Finding the share of As replaced by Sb that gives Al3As2P (Cm) a chosen lattice parameter c

For Al3As2P (Cm), we look for the share of As replaced by Sb at which the lattice parameter c comes to 8.15 Å, within 0.02 Å. Each run is a calculation with PBE in CP2K. Calculations are available only at the following settings: 0, 25, 50, 75 and 100 %.

Our starting point is 100 %, which gives 8.49 Å.

Since the first run already sat at one end of the range of settings and its value was too high, the remaining candidates all lie on one side of it. Of these, 75 % comes next, and it gives 8.38 Å.

A straight line through the last two runs reaches the target at about 23 %. The nearest available setting is 25 %, which gives 8.14 Å.

The result lies within the tolerance, so no further runs are needed.